The task is to find which of 8 crystals that contain gold has an effective hole mass of 0.63 mₑ, within 0.01 mₑ. The effective hole mass is calculated for one candidate at a time with PBE in SIESTA. The minimum direct gap of each candidate is known from earlier calculations and is listed below.

```
candidate,structure,minimum direct gap (eV)
Li7AuO4,R-3m,2.74
Al2CuAuO4,P-6m2,2.06
K2AuSbCl6,Fm-3m,1.55
Cs2CuAuO2,C2/m,1.47
CsAu3O2,P-3m1,1.84
K2YAuCl6,Fm-3m,2.82
K2ScAuCl6,Fm-3m,2.60
Na3AuCl4,I4/mmm,2.10
```

Among crystals that contain gold, a larger minimum direct gap has in earlier results mostly gone with a larger effective hole mass, and the choice is made accordingly.

Al2CuAuO4 is calculated first. Its effective hole mass is 0.54 mₑ.

With the value too low, the next choice is Na3AuCl4, whose minimum direct gap of 2.10 eV is larger. The calculation gives 0.63 mₑ.

The result agrees with the target of 0.63 mₑ within the tolerance, and this crystal is therefore the one that was sought.